Which of 10 crystals that contain indium has a bulk modulus of 164.7 GPa, within 5.0 GPa? We calculate the bulk modulus for one candidate at a time, with PBE in the unnamed plane-wave code.

Earlier work gives us the formation energy for all candidates. The table collects them.

| candidate | structure | formation energy (eV/atom) |
|---|---|---|
| In6As5P | Cm | -0.2387 |
| InCu3O2 | Pmma | -0.3940 |
| In6Sb3AsP2 | P31m | -0.1275 |
| AlInSbN | P3m1 | 0.0320 |
| Sc2Al4GaInO12 | P-1 | -2.5948 |
| TiIn2MoO6 | P4/mmm | -1.7664 |
| ScInN2 | R-3m | -0.7440 |
| In2SbP | Cm | -0.1470 |
| Sc3InO6 | R-3 | -2.9980 |
| In4SbAsP2 | Pm | -0.1666 |

Among crystals that contain indium, a higher formation energy mostly goes with a lower bulk modulus, as earlier results show. This guides our next pick.

First we calculate AlInSbN. We get 63.4 GPa. The result lies below the target. The next candidate needs a lower formation energy. We take Sc2Al4GaInO12 (-2.5948 eV/atom) and get 140.1 GPa. Too low. Sc3InO6 has a lower formation energy, -2.9980 eV/atom. Its result is 168.0 GPa. This is within the tolerance of the target, and the search stops after three runs.